To find at which biaxial strain in the (100) plane the volume per atom of NaFeO2 (C2/m) comes to 10.79 Å³, within 0.01 Å³, we ran calculations with SevenNet-0+D3(BJ) in SevenNet. Only the settings -1, -0.5, 0, +0.5 and +1 % can be used for the calculations.

At 0 %, the first calculation gives 10.72 Å³. The value so far is too low. Since stretching a crystal usually gives it more volume, the next run moves to +0.5 %, which gives 10.79 Å³. That result is close enough to 10.79 Å³, and the search stops.